Among 11 crystals of three elements, I search for a net spin moment per atom of 0.56 μB within 0.06 μB, using PBE in SIESTA 5.4.2 for one candidate after another. For each candidate, the density of states near the Fermi level is available from earlier calculations:

| candidate | structure | DOS within 0.2 eV of the Fermi level (states/eV per atom) |
|---|---|---|
| ZnCuO2 | P-4m2 | 0.634 |
| Mn2Co3Pd3 | P-4m2 | 1.017 |
| Al2CoPt | P4/mmm | 0.322 |
| NaFeAs | P4/nmm | 0.689 |
| Fe2CoPd | I4/mmm | 0.936 |
| Al2CoIr | P4/mmm | 0.288 |
| Sr2CrO4 | I4/mmm | 0.395 |
| Co4GePb | P-6m2 | 1.701 |
| AlFe2Co | P4/mmm | 0.785 |
| KVO2 | P4/mmm | 0.621 |
| Ti2CrN3 | Immm | 0.371 |

For crystals of three elements, a higher density of states near the Fermi level has mostly gone with a larger net spin moment per atom in earlier results, and this guided my choice.

AlFe2Co comes first, and its net spin moment per atom is 1.49 μB. The result is too high. I move to a lower density of states near the Fermi level and try Al2CoPt (0.322 states/eV per atom), which gives 0.19 μB. A linear estimate gives a density of states near the Fermi level of about 0.454 states/eV per atom. The nearest remaining candidate is Sr2CrO4 with 0.395 states/eV per atom, and its result is 0.29 μB. That is too low, so I take a crystal with a higher density of states near the Fermi level next: KVO2, with 0.621 states/eV per atom. It gives 0.50 μB. So this crystal is the one I was looking for, found after four runs.